The aim was to find the biaxial strain in the (001) plane for which the density of Sr2HfSnO6 (P4/m) equals 6.77 g/cm³ to within 0.01 g/cm³. To this end, MACE-MPA-0+D3(BJ) calculations were run with MACE. No runs can be carried out except at -1, 0, +1 and +2 %.

The starting point was 0 %, for which 6.96 g/cm³ was found.

So far the result is too high. It is known that stretching a crystal usually lowers its density. Accordingly, +1 % is chosen as the next setting, and 6.86 g/cm³ is obtained.

Drawing a straight line through the last two points yields about +1.9 % for the target. The next run was therefore performed at +2 %, giving 6.76 g/cm³.

The tolerance is met, and the search is concluded with three runs in total.